## Finding the thickness of a film with (010) faces that gives MoSi2C3 (Imm2) a chosen mean nearest-neighbour distance

We searched for the thickness of a film with (010) faces that gave MoSi2C3 (Imm2) a mean nearest-neighbour distance of 1.820 Å, within 0.003 Å. The calculations used PBEsol in GPAW 26.7.0. Runs were possible only at 4.8, 9.6, 14.4 and 19.2 Å.

A first run at 14.4 Å came out at 1.864 Å.

That was too high. One run did not show which way to go, so we tried 4.8 Å. It gave 1.821 Å. That fell within the tolerance. No further run was needed.